**Memo: strain along [001] under uniaxial stress needed to reach a target minimum direct gap for HfPtSi (half-Heusler)**

Target: a minimum direct gap of 2.14 eV for HfPtSi (half-Heusler), within 0.01 eV. The setting varied is strain along [001] under uniaxial stress, and the minimum direct gap is calculated with PBE using SIESTA. Only the following settings can be checked: 0, +1, +2 and +3 %.

The first run, at +1 %, gives 2.11 eV.

That is too low, and one run does not show which way to go. A second run at 0 % gives 2.14 eV. The result meets the target (2.14 eV) within tolerance. Search complete.